To identify which of 14 crystals of three elements has a shear modulus of 26.19 GPa within 2.00 GPa, we calculate the candidates one at a time with PET-MAD-S 1.6+D3(BJ) in UPET 0.3.1.

For each candidate, the volume per atom is known from earlier calculations and appears in the table below.

| candidate | volume per atom (Å³) |
|---|---|
| CuAgF4 (P2_1/c) | 12.51 |
| LiBiCl4 (C2/m) | 25.49 |
| In2SeS (R3m) | 27.68 |
| In3As2P (I-4m2) | 27.09 |
| LuSc3N4 (P-43m) | 14.74 |
| SnPI (Cm) | 30.76 |
| CaPbF4 (R-3m) | 15.30 |
| AlIn4As5 (R3m) | 26.85 |
| WMo3S8 (Pmm2) | 17.87 |
| ScInN2 (I4_1/amd) | 11.81 |
| Al2CS (P3m1) | 15.16 |
| Cd2TeS (P3m1) | 29.47 |
| TiCdCl6 (C2) | 25.03 |
| InB7N8 (Cm) | 11.59 |

Earlier results for crystals of three elements show that those with a larger volume per atom mostly have a lower shear modulus, and this trend guides the choice among the candidates. A first calculation for Cd2TeS gives 14.37 GPa. This is too low, so we turn to a crystal with a smaller volume per atom: AlIn4As5, with 26.85 Å³, gives 26.87 GPa. With this result, the search finds the crystal that matches the target of 26.19 GPa.